Question: at which pressure does the lattice parameter c of CdPbTeSe (R3m) reach 21.066 Å, within 0.040 Å? Calculations with PET-OMat-S in UPET 0.3.1 answer it. Calculations can be done at 0, 2, 4, 6 and 8 GPa and at no other settings.

First run at 0 GPa: 21.345 Å.
The value so far is too high. Since pressure usually shortens the lattice parameters, the next run uses 4 GPa, which gives 20.816 Å.
A straight line through the two latest runs hits the target at about 2.1 GPa. At 2 GPa, the nearest available setting, the result is 21.038 Å.
The target, 21.066 Å, is reached within tolerance, so the search ends here after three runs.